## Finding the biaxial strain in the (001) plane at which GeO2 (rutile) reaches the wanted minimum direct gap

We look for the biaxial strain in the (001) plane at which GeO2 (rutile) has a minimum direct gap of 3.48 eV, within 0.01 eV. All runs use HSE06@PBE in GPAW 26.7.0. Before these calculations, all structures had been relaxed with PBEsol. Runs are possible only at -1, -0.5, 0, +0.5 and +1 %.

At -1 %, the first run gives 3.54 eV.

Since the first run, at an extreme setting, came out too high, settings on only one side are left. Next: 0 %, giving 3.42 eV.

A linear estimate from the last two runs puts the target near -0.50 %. We run at -0.5 %, the closest available setting, and get 3.48 eV.

The result meets the target of 3.48 eV within tolerance, and the search is complete.